### A target band gap among crystals of space group Pmmm

Which of 13 crystals of space group Pmmm has a band gap of 3.15 eV, within 0.10 eV? To find out, we calculate the band gap with HSE06@PBE in GPAW 26.7.0 for one candidate after another. The structures used here are not relaxed with the same method. They were relaxed earlier with PBEsol. Before the search, we already know the mean atomic mass of each candidate, as listed below.

```
candidate    mean atomic mass (u)
KNaTaNbO6                    43.2
ZrGe3O8                      36.4
NaZnHI2                      68.6
NaMgHBr2                     41.6
Mg3ZnO4                      25.3
Rb2SnPbIBr5                 102.3
Si2SnPbO8                    42.5
Al3InN4                      31.5
HfGeSn2O8                    51.4
HfSi2SnO8                    40.1
SiGeO4                       27.5
HfSiGe2O8                    40.0
Zr2HfGeO8                    46.8
```

The choice is guided by what earlier results show for crystals of space group Pmmm: where the mean atomic mass is higher, the band gap is mostly smaller.

The first candidate is HfSi2SnO8, whose band gap comes out at 3.89 eV. The result lies above the target, so the search moves to a higher mean atomic mass. Zr2HfGeO8, at 46.8 u, gives 3.20 eV. This crystal meets the target of 3.15 eV, and the search stops after two runs.